At which thickness of a hydrogen-capped film with (0001) faces does the ionisation energy of C (P6_3/mmc) come to 3.610 eV, within 0.020 eV? I used HSE06@PBE calculations in GPAW 26.7.0 to find out. I had relaxed the crystal structures with PBEsol before these calculations. I can only run the calculation at the following settings: 6.2, 10.4, 14.6 and 18.7 Å.

At 14.6 Å, the first run gives 3.683 eV. Since the result is too high and one run cannot show the direction, I ran a second calculation at 18.7 Å. The result is 3.621 eV. This is within the tolerance, so I ended the search here.